One of 10 crystals of space group P-3m1 that contain nitrogen is wanted with a maximum atomic spin moment of 1.81 μB, within 0.08 μB. Candidates are calculated one at a time with PBE, using VASP 6.6.1.

For every candidate, the mean nearest-neighbour distance is known from previous calculations, as the following table shows.

<table>
<tr><th>candidate</th><th>mean nearest-neighbour distance (Å)</th></tr>
<tr><td>Hf4Cr2CN</td><td>2.41</td></tr>
<tr><td>TiMoN2</td><td>2.15</td></tr>
<tr><td>Hf4Cr2BN</td><td>2.45</td></tr>
<tr><td>Hf2TiCrN4</td><td>2.19</td></tr>
<tr><td>HfCrN2</td><td>2.18</td></tr>
<tr><td>ZrHfVN3</td><td>2.19</td></tr>
<tr><td>HfVN2</td><td>2.18</td></tr>
<tr><td>ZrCrN2</td><td>2.18</td></tr>
<tr><td>Sc5NiN6</td><td>2.21</td></tr>
<tr><td>CrWN2</td><td>2.09</td></tr>
</table>

Among crystals of space group P-3m1 that contain nitrogen, the mean nearest-neighbour distance and the maximum atomic spin moment tend to rise together in earlier results, so a larger mean nearest-neighbour distance points to a larger maximum atomic spin moment. This helps decide where to look. For TiMoN2, the first crystal tried, the result is 0.38 μB. Since the value is below the target, the search moves to a crystal with a larger mean nearest-neighbour distance, namely Hf4Cr2CN (2.41 Å), which gives 2.44 μB. The value lies above the target. A smaller mean nearest-neighbour distance is needed, and Sc5NiN6, with 2.21 Å, gives 0.62 μB. After three runs, the search ends without a match. Judging by the results gathered so far and the rule that steered the search, the crystal we are looking for should have its mean nearest-neighbour distance somewhere between 2.21 Å and 2.41 Å, yet none of the candidates still untried falls in that window. The nearest result came from Hf4Cr2CN, at 2.44 μB.